**Search among crystals that contain arsenic for a given minimum direct gap**

This search looks for a minimum direct gap of 1.260 eV, within 0.080 eV, among 13 crystals that contain arsenic. Each candidate is calculated in turn, using PBEsol in CP2K 2026.2. The crystal structures were relaxed with PBE before these calculations. For all candidates, the mean atomic mass is known in advance:

```
candidate	structure	mean atomic mass (u)
TaPb2AsO6	Fm-3m	76.63
AlInAsP	Pmm2	61.92
PbAs2O6	P-31m	50.34
AlGa5As6	C222	68.76
AlAsO4	P3_121	27.65
NaMgAs	P4/nmm	40.74
Ga3In3As2P4	Cm	68.95
Al3Ga2As3P2	Imm2	50.71
AlGa5As6	Cm	68.76
CuAsSe2	R3m	74.10
Al4SbAs3	Cm	56.81
InAsTeS2	Imm2	76.29
Al4Sb3As	P3m1	68.52
```

In earlier results for crystals that contain arsenic, the mean atomic mass and the minimum direct gap mostly move in opposite directions. A higher mean atomic mass points to a smaller minimum direct gap. This guides the search. The search begins with AlGa5As6 (C222), which gives 0.290 eV. This is too low. So a crystal with a lower mean atomic mass is next: Al4SbAs3, with 56.81 u. It gives 0.911 eV. Linear estimate: a mean atomic mass of about 50.09 u. Nearest remaining candidate: PbAs2O6 (50.34 u). Result: 2.273 eV. The last two results give a linear estimate: a mean atomic mass of about 55.15 u. Of the candidates left, Al3Ga2As3P2 is closest, at 50.71 u. It gives 1.282 eV. This is the crystal the search looked for.